The aim of this part of the work was to locate the thickness of a film with (11-20) faces for which the minimum direct gap of AlInAs2 (P3m1) equals 0.98 eV within a tolerance of 0.05 eV. The calculations were carried out with PBEsol in GPAW 26.7.0. Since runs are possible only at 4.1, 8.3, 12.4 and 16.6 Å, the answer is restricted to these values.

We began at 4.1 Å, where the calculation yields 1.90 eV. With the first run at the edge of the range giving too high a value, the search could continue in one direction only, and the run at 12.4 Å then gave 1.15 eV. The last step moved the value in the right direction but not far enough, so we continued to 16.6 Å, which gives 0.97 eV. The result is thus within the tolerance, and the search concluded after three runs in total.

The table below lists all of the runs described above in the order in which they were performed.

<table>
<tr><th>thickness (Å)</th><th>minimum direct gap (eV)</th></tr>
<tr><td>4.1</td><td>1.90</td></tr>
<tr><td>12.4</td><td>1.15</td></tr>
<tr><td>16.6</td><td>0.97</td></tr>
</table>